Which of these 8 tungsten vacancies has a defect formation energy of 4.8 eV, within 0.1 eV? To answer that, the candidates were calculated one at a time with MACE-MPA-0+D3(BJ) in MACE. Earlier calculations give the outward shift of the neighbours for every candidate, listed here:

```
candidate,crystal structure,defect,mean outward shift of neighbours (Å)
WMoTeSe3,Imm2,"W vacancy (next to 2 Se and 4 Te), cell of 23 atoms",-0.10
WMoSe2S2,P-6m2,"W vacancy, cell of 23 atoms",-0.06
WMoS4,R3m,"W vacancy, cell of 23 atoms",-0.08
WMoSe4,P-6m2,"W vacancy, cell of 23 atoms",-0.11
W2Se3S,P3m1,"W vacancy (next to 3 S and 3 Se), cell of 23 atoms",-0.09
W3MoS8,Pmm2,"W vacancy (site 2 of 3), cell of 23 atoms",-0.08
W2SeS3,Pmm2,"W vacancy (site 4 of 4), cell of 23 atoms",-0.10
W4TeSe7,P3m1,"W vacancy (site 3 of 4), cell of 35 atoms",-0.10
```

For tungsten vacancies, earlier results suggest a trend: the outward shift of the neighbours and the defect formation energy tend to rise together, so those with a larger outward shift of the neighbours mostly have a higher defect formation energy. This guides which one to pick.

Starting with the W vacancy in W2Se3S, the calculated defect formation energy is 3.6 eV.

The result is below the target. I therefore moved to a crystal with a larger outward shift of the neighbours, namely the W vacancy in WMoS4 (-0.08 Å), which gives 4.8 eV.

That is close enough to 4.8 eV, so the search stops with this crystal.